The task is to find the pressure that gives HfSiC2 (R3m) a density of 7.15 g/cm³. The result may differ from the target by 0.02 g/cm³. Each run uses PBE in Quantum ESPRESSO. Calculations are available only at 0, 3, 6 and 9 GPa.

We begin with a run at 6 GPa. This gives 7.41 g/cm³. At this point the value is too high. The relevant fact is that pressure raises the density. This points to 0 GPa as the next setting. The run gives 7.16 g/cm³. This is within the tolerance of the target. The search stops here.